To find the thickness of a film with (10-10) faces at which NiPdSi (P-62m) has a density of states near the Fermi level of 0.292 states/eV per atom (within 0.007 states/eV per atom), I ran a series of PBE calculations with VASP 6.6.1. Keep in mind that the available settings are limited to 5.3, 10.7, 16 and 21.3 Å.

Starting at 10.7 Å, the calculation yields 0.354 states/eV per atom.

The result lies above the target, and a second run at 21.3 Å is needed to see which way the value moves. It comes out at 0.295 states/eV per atom. The result is within the tolerance, which ends the search after two runs.